We look for the biaxial strain in the (0001) plane that brings the mean nearest-neighbour distance of TaSiC2 (P3m1) to 1.9675 Å (tolerance 0.0009 Å), calculating with PET-OMat-S in UPET 0.3.1. Settings available for runs: -1.5, -1, -0.5 and 0 %. Intermediate values are not covered.

The search begins at −1.5 %, with a result of 1.9656 Å.

The current result is too low, and stretching a crystal usually moves its atoms apart. The search therefore moves to −1 % and obtains 1.9702 Å. Between −1.5 % and −1 % there is no further setting, and the target 1.9675 Å lies between their results. Neither is within the tolerance. The closest result is 1.9656 Å, from −1.5 %. Interpolating linearly, the target would be met at about −1.29 %.